The task is to determine at which biaxial strain in the (110) plane the minimum direct gap of AlAs (zinc blende) comes to 1.69 eV within 0.02 eV. Each run is a PBE calculation in SIESTA. Runs are available only at -0.75, 0, +0.75 and +1.5 %, and no intermediate settings may be used.

Starting at 0 %, we find 1.84 eV. Because the value is too high and one point fixes no direction, we take a second point at +1.5 %, where we find 1.53 eV. A straight line through the last two runs reaches the target at about +0.73 %. The nearest available setting is +0.75 %, and it gives 1.69 eV. That is close enough to 1.69 eV to meet the tolerance, and the search is therefore finished.